Target minimum direct gap for GaSe (P6_3/mmc): search over strain along [1-100] under uniaxial stress

For GaSe (P6_3/mmc), the strain along [1-100] under uniaxial stress is varied until the minimum direct gap comes to 1.95 eV within 0.02 eV. Runs use VASP with HSE06+D3. Calculations can be run at -1.5, -0.75, 0, +0.75 and +1.5 % and at no other settings.

A first run at +0.75 % yields 1.87 eV.

The value is too low. With only one run the direction is unknown, so the next run probes −0.75 % and gives 2.02 eV.

The last two runs give a linear estimate of about −0.05 %, so the next run is at 0 %, the nearest available setting. It gives 1.95 eV.

The tolerance is met, which completes the search after three runs.